The task was to find a crystal with a formation energy of −2.79 eV/atom, within 0.09 eV/atom, among 10 crystals that contain bismuth. Calculations used SevenNet-l3i5+D3(BJ) in SevenNet 0.13.0, one crystal after another. Earlier work had computed the volume per atom for all candidates. The values follow.

\begin{tabular}{lrr}
\hline
candidate & structure & volume per atom (Å³) \\
\hline
Bi4SeS5 & Pm & 25.6 \\
Hg3BiSbS2Cl8 & Cm & 26.6 \\
LiBiSCl2 & Cmcm & 21.3 \\
LiBiO3 & R-3c & 12.2 \\
InBiTeSe2 & R3m & 27.8 \\
Al4BiAs3 & P3m1 & 24.8 \\
NaLiBi2O6 & R32 & 13.0 \\
Sr2ScBiO6 & C2/c & 14.1 \\
LaAl2BiO6 & P4/nbm & 10.8 \\
Y2BiSbO7 & Imma & 13.9 \\
\hline
\end{tabular}

Among crystals that contain bismuth, a larger volume per atom had mostly gone with a higher formation energy in earlier results. We used this to choose. First came Sr2ScBiO6. Its formation energy was −2.54 eV/atom. Above the target. A crystal with a smaller volume per atom was needed. We took LiBiO3 (12.2 Å³), which gave −1.27 eV/atom. The value for LiBiO3 went the wrong way. Volume per atom did not explain everything. We kept searching. Since the value is too high, a crystal with a smaller volume per atom is chosen next. This is LaAl2BiO6, with 10.8 Å³, and it gives −2.80 eV/atom. That result lay within the tolerance. This was the crystal looked for, found after three runs.